Our task is to find, among 11 crystals of space group Fm-3m that contain bromine, a crystal whose band gap equals 4.31 eV within 0.20 eV. Calculations with r2SCAN in VASP are carried out for one candidate at a time.

The mean nearest-neighbour distance of each candidate is known from earlier calculations and is listed in the following table.

```
candidate   mean nearest-neighbour distance (Å)
Cs3SbBr6                                  3.164
CsRbCd2Br6                                2.993
Cs2NaYBr6                                 3.036
Cs2SBrF6                                  2.219
Mg2FeBr6                                  2.714
Cs2LiLaBr6                                3.006
Li6VBr2Cl6                                2.555
Cs2MoBr6                                  2.838
Cs2InAgBr6                                2.957
Ag2SeBr6                                  2.769
YAg3Br6                                   2.966
```

Among crystals of space group Fm-3m that contain bromine, a larger mean nearest-neighbour distance has mostly gone together with a larger band gap in earlier results. We use this tendency to choose among the candidates.

1. Starting with Cs2NaYBr6, we obtain 4.74 eV.
2. The value lies above the target, which points to a crystal with a smaller mean nearest-neighbour distance. For YAg3Br6, with 2.966 Å, the result is 0.62 eV.
3. The last two results suggest, on a straight line, a mean nearest-neighbour distance of about 3.029 Å. We therefore calculate Cs2LiLaBr6, whose mean nearest-neighbour distance of 3.006 Å is the closest remaining, and obtain 4.44 eV.

This crystal is therefore the one sought, and the search ends here.